# Band gap across crystals of three elements: progress toward a match

Our aim was to identify, among 11 crystals of three elements, a crystal with a band gap of 6.0 eV to within 0.1 eV. Each candidate's band gap was calculated in turn with G0W0@r2SCAN in VASP 6.6.1. The structures used here were relaxed beforehand with HSE06. Below, each candidate appears with its mean atomic mass, which was available from the outset.

| candidate | structure | mean atomic mass (u) |
|---|---|---|
| CdSiO3 | R-3 | 38 |
| VTlF8 | Amm2 | 41 |
| Mg4Te3S | Cm | 64 |
| Mg2TeS | Cm | 52 |
| MgBe2N2 | P-3m1 | 14 |
| Ga3Sb2As5 | Imm2 | 83 |
| ZnGeO3 | R-3 | 37 |
| TiNiGe | half-Heusler | 60 |
| Ga4SbAs3 | P6_3mc | 78 |
| BaSbO3 | R-3 | 61 |
| Ca5TeSe4 | I4/m | 64 |

Earlier results for crystals of three elements show that those with a higher mean atomic mass mostly have a smaller band gap, and this was used to guide the choice of candidates. For Mg2TeS, the first candidate, the band gap turned out to be 3.5 eV. As that fell short of the target, MgBe2N2 followed, a crystal with a lower mean atomic mass (14 u), and it gave 6.0 eV. That matches the target of 6.0 eV, and the search was complete.